The runs below seek the biaxial strain in the (001) plane at which BaSrTi2O6 (Fm-3m) has a density of 5.748 g/cm³, within 0.020 g/cm³. All of them were carried out with WC in SIESTA. The settings available for runs are -1.5, 0, +1.5 and +3 %, and each run uses exactly one of them.

Starting at +3 %, the value obtained is 5.409 g/cm³. The result up to here was too low. Given that stretching a crystal usually lowers its density, the appropriate next setting was +1.5 %, and it gave 5.524 g/cm³. Drawing a straight line through the two most recent results puts the target at about −1.4 %. The closest setting that can be used is −1.5 %, which gives 5.755 g/cm³. This is within the tolerance of the target, so the search ended here after three runs.